Which of 9 crystals of space group I-4m2 that contain sulfur has a volume per atom of 25.5 Å³, within 0.5 Å³? The volume per atom is calculated for one candidate at a time, with SevenNet-0 in SevenNet 0.13.0. Already available for all candidates: the mean atomic mass.

```
candidate   mean atomic mass (u)
Cd5S4O                        71
LaAgSO                        74
ErAgSO                        81
YAgSO                         61
Cd3Se2S                       88
Zn3TeS2                       65
ScAgSO                        50
Cd5TeSe2S2                    91
Hg3Se2S                      132
```

The search relies on earlier results for crystals of space group I-4m2 that contain sulfur. In these, the volume per atom is mostly larger where the mean atomic mass is higher.

Starting candidate: ScAgSO, with 16.1 Å³.

The result is below the target. Cd5TeSe2S2 has a higher mean atomic mass (91 u) and is tried next. It gives 29.6 Å³.

Linear estimate from the last two results: mean atomic mass of about 79 u. Nearest remaining candidate: ErAgSO, 81 u. Result: 17.8 Å³.

Linear estimate: mean atomic mass about 88 u. Closest left: Cd3Se2S, at 88 u. Value: 28.7 Å³.

End of search. The mean atomic mass of the wanted crystal should be between 81 u and 88 u. That estimate rests on the results and on the search rule. No untried candidate falls in this range. The closest result came from Cd3Se2S: 28.7 Å³. Total: four runs.